To find which of 10 crystals that contain manganese reaches a bulk modulus of 172.90 GPa within 6.00 GPa, we ran SevenNet-0 calculations in SevenNet 0.13.0, one candidate at a time.

From earlier calculations we had the following values of volume per atom for the candidates.

```
candidate,structure,volume per atom (Å³)
Mn4AlGaB4,C2/m,9.30
MnCoB2,Pmn2_1,8.02
MnCu4HgGe2Te8,Amm2,28.91
Mn3Al3Ir2,P-6m2,15.52
MnFe3Ni12,P4/mmm,11.10
ErMnCoSi2,I-4m2,15.01
MnFeB2,Pmc2_1,8.19
Mn5CoSn6,Immm,18.71
MnNi2Pt,P2/m,12.81
NbMnFe4,P6_3mc,12.43
```

We used a trend from earlier results for crystals that contain manganese: those with a larger volume per atom mostly have a lower bulk modulus.

1. First calculated was NbMnFe4, with a bulk modulus of 143.16 GPa.
2. The value was below the target. We moved to a smaller volume per atom and took MnFeB2 (8.19 Å³), which gave 240.54 GPa.
3. Following a straight line through the last two points, we aimed for a volume per atom of about 11.14 Å³. The nearest remaining crystal, MnFe3Ni12 at 11.10 Å³, gave 176.12 GPa.

It was within the tolerance, so this crystal was the one sought and the search stopped.